The aim is to find which of 16 crystals that contain selenium has a maximum zone-centre phonon frequency without LO shift of 369.07 cm⁻¹, within 9.00 cm⁻¹. The maximum zone-centre phonon frequency without LO shift is calculated for one candidate at a time with MACE-MPA-0+D3(BJ) in MACE 0.3.16.

The mean atomic mass is already known for each candidate and is listed in the table below.

| candidate | structure | mean atomic mass (u) |
|---|---|---|
| BiSb3Te3Se3 | Cm | 119.40 |
| Tl8TeSe4S3 | P3m1 | 135.92 |
| Mg3SeS2 | P3m1 | 36.00 |
| WMoSe2S2 | Pm | 83.64 |
| Cs2PbSe3 | C2/m | 118.32 |
| Ga3In5Se8 | P3m1 | 88.44 |
| Al2CuAgSe4 | I-4 | 67.66 |
| MgCd2Te2Se | Cm | 97.22 |
| WMoSe4 | Pmmn | 99.28 |
| ScAlSe3 | P3m1 | 61.77 |
| Al2Au2SeS3 | C2 | 77.88 |
| In2SeS2 | Imm2 | 74.55 |
| Al5AgSe8 | F-43m | 62.47 |
| MgZn2Se3 | P3m1 | 65.33 |
| Zr3Se4S2 | C2/m | 72.63 |
| LaLuSe3 | Pnma | 110.16 |

The choice was guided by earlier results for crystals that contain selenium, among which those with a higher mean atomic mass mostly have a lower maximum zone-centre phonon frequency without LO shift. The first candidate is MgZn2Se3, and its maximum zone-centre phonon frequency without LO shift comes out as 318.68 cm⁻¹. Since the value is too low, the next candidate is Mg3SeS2, with a lower mean atomic mass of 36.00 u. Its result is 370.91 cm⁻¹. This crystal meets the target within the tolerance, which ended the search after two runs.